### Which biaxial strain in the (100) plane gives Ti3VO8 (C222) the density I want

Goal: a density of 4.01 g/cm³ for Ti3VO8 (C222), within 0.01 g/cm³, by adjusting the biaxial strain in the (100) plane. Calculations: r2SCAN, VASP 6.6.1. Runs are possible at -2.25, -1.5, -0.75 and 0 % and at no other settings.

At 0 % the result is 3.95 g/cm³. The result so far is too low. Since stretching a crystal usually lowers its density, I moved to -1.5 %, which gives 4.01 g/cm³. This lies within the tolerance, which ends the search after two runs.